This entry finds the thickness of a film with (110) faces at which the ionisation energy of AlAs (zinc blende) reaches 5.732 eV, within 0.001 eV. Calculations with HSE06@PBE in GPAW 26.7.0 supply each value. The calculations use crystal structures relaxed beforehand with another method, PBE. Runs are possible at 4.1, 10.1, 16.2 and 22.3 Å only.

A first run at 16.2 Å returns 5.728 eV.

That falls short of the target. To learn which way to go, a second run at 10.1 Å follows and returns 5.731 eV. The value falls within the tolerance of the target, which ends the search.